At which pressure does the mean nearest-neighbour distance of CrMo3CN3 (Pm) reach 2.1166 Å, within 0.0007 Å? We answer this with PET-MAD-S 1.6 calculations in UPET. Keep in mind that runs can be done at 0, 1.5, 3 and 6 GPa and nowhere in between.

At 0 GPa, the first result is 2.1204 Å. The value is too high. Since pressure usually brings the atoms closer together, the next setting to try is 1.5 GPa, which gives 2.1166 Å. That is close enough to the target of 2.1166 Å, and we are done after two runs.